### Tuning the lattice parameter a of Ge2Sb2Te5 (P-3m1) by varying the pressure

We sought the pressure at which the lattice parameter a of Ge2Sb2Te5 (P-3m1) reaches 4.2193 Å, within 0.0090 Å. The lattice parameter a was calculated with rev-vdW-DF2 in VASP 6.6.1. Only 0, 2, 4, 6 and 8 GPa are available as settings for the runs.

The first run, at 0 GPa, gives 4.2756 Å.
It is known that pressure usually shortens the lattice parameters. The result so far was too high, so the next setting was 4 GPa. This gave 4.1762 Å.
The linear estimate is 2.3 GPa. The nearest setting we can use is 2 GPa. It gives 4.2234 Å.
This meets the target within the tolerance. The search required three runs.